This search concerns MgZnSeS (P3m1): which thickness of a film with (11-20) faces gives a band gap of 2.377 eV, within 0.050 eV? Each run is a PBE calculation in Quantum ESPRESSO. Only the settings 4, 8.1, 12.1 and 16.1 Å are available, so the search is limited to these values.

The first run, at 16.1 Å, gives 2.180 eV. The value from the first run, made at the extreme setting, is too low. With only one direction left, we take 12.1 Å next. The result is 2.342 eV. The value lies within the tolerance of the target, so no further runs are needed.